Here we search 11 crystals that contain gallium for an elastic constant C44 of 31 GPa, allowing 3 GPa either way. Every calculation is a PBEsol run in the unnamed code, made for one candidate before moving on. The table below gives the mean nearest-neighbour distance of each candidate, taken from earlier calculations.

```
candidate  structure  mean nearest-neighbour distance (Å)
Ta2GaC           R3m                               2.3208
AlGa4InP6         R3                               2.3698
Zn2GaAgS4      I-42m                               2.3194
LaAl2GaO6         R3                               1.9578
GaAlAs2         P3m1                               2.4509
GaIrO4        I4_1md                               1.9281
Ga5SbAs3P        R3m                               2.4389
ScAlGa2O6         R3                               1.9205
Sc3GaO         Pm-3m                               2.3289
GaInF6           R-3                               1.9207
Ga2HgTe4       I-42m                               2.6746
```

Among crystals that contain gallium, a larger mean nearest-neighbour distance has mostly gone with a lower elastic constant C44 in earlier results, and this guides which candidate to try.

Starting with Sc3GaO, the calculation gives 70 GPa. Too high, so a larger mean nearest-neighbour distance is wanted. We take Ga2HgTe4 (2.6746 Å), which yields 18 GPa. Too low, so a smaller mean nearest-neighbour distance is wanted. We take GaAlAs2 (2.4509 Å), which yields 32 GPa. This is the crystal we were looking for, so the search ends here.